The goal is an electron affinity of 3.569 eV, within 0.100 eV, among 13 films with (11-20) faces. We calculate candidates one by one with LDA in SIESTA. A relaxation with PBE provides the crystal structures for these calculations.

For each candidate, we already know the band gap from previous calculations. The table collects these values.

| candidate | crystal structure | film | band gap (eV) |
|---|---|---|---|
| ScGaN2(11-20) | P3m1 | 6.7 Å | 2.02 |
| Mg3Se2S(11-20) | P3m1 | 8.3 Å | 2.78 |
| KCaCO3F(11-20) | P-6m2 | 10.3 Å | 4.10 |
| Al3GaSb3As(11-20) | R3m | 8.6 Å | 0.84 |
| Si2GeSn(11-20) | R3m | 4.1 Å, H-capped | 1.92 |
| Al2InN3(11-20) | P3m1 | 8.1 Å | 1.07 |
| BePdF6(11-20) | R-3 | 4.8 Å | 0.52 |
| MgZnO2(11-20) | R-3m | 7.6 Å | 0.86 |
| InAlN2(11-20) | P3m1 | 6.7 Å | 1.16 |
| In4AsP2N(11-20) | R3m | 4.1 Å | 1.57 |
| ZnSnO3(11-20) | R3c | 8.0 Å | 0.82 |
| ZnGeO3(11-20) | R-3 | 5.0 Å | 1.89 |
| Si3Sn(11-20) | R3m | 8.1 Å, H-capped | 1.11 |

Earlier results for films with (11-20) faces suggest a rule of thumb. If the band gap is larger, the electron affinity is mostly smaller, and this steers the search.

For In4AsP2N(11-20), the first candidate, we get 3.837 eV. This is too high, so we move to a crystal with a larger band gap: ZnGeO3(11-20), with 1.89 eV. It gives 5.478 eV. ZnGeO3(11-20) moves the result away from the target, which shows the limits of the band gap as a guide. We need a lower result, so we take Mg3Se2S(11-20), with a larger band gap of 2.78 eV. The calculation gives 3.598 eV. The search therefore ends with this crystal as the one we are looking for.